Finding the right share of Sc replaced by Zr for a target lattice parameter a in ScRu (CsCl type)

For ScRu (CsCl type), I searched for the share of Sc replaced by Zr that sets its lattice parameter a to 3.2173 Å, within 0.0006 Å, using PET-OMat-S in UPET 0.3.1. Only the following settings could be computed: 0, 6.25, 12.5 and 25 %.

The first calculation, at 6.25 %, comes out at 3.2143 Å.

The value is below the target. With only one point I cannot yet tell the direction, so my second run is at 0 %, giving 3.2115 Å.

Drawing a straight line through the last two results, I expect the target near 12.9 %. I ran the closest available setting, 12.5 %, and got 3.2170 Å.

This falls within the tolerance, and I stopped there.